# Finding the biaxial strain in the (001) plane that gives SrTiO3 (cubic perovskite) the wanted band gap

The band gap of SrTiO3 (cubic perovskite) depends on the biaxial strain in the (001) plane. Target: 3.083 eV, tolerance 0.010 eV. Each run is a G0W0@PBE calculation in ABINIT 10.8.3. Before these calculations, the structures were relaxed with PBEsol. The calculations cover 0, +1, +2 and +3 %. No other settings are available.

Run 1 at 0 % gives 3.309 eV. Run one was made at an extreme setting and came out too high. That leaves settings on one side only. +2 % is next, with a result of 3.152 eV. By a straight line through the last two results, the target lies at about +2.9 %. Closest setting: +3 %. It gives 3.088 eV. That meets the target of 3.083 eV within the tolerance. No further runs are needed.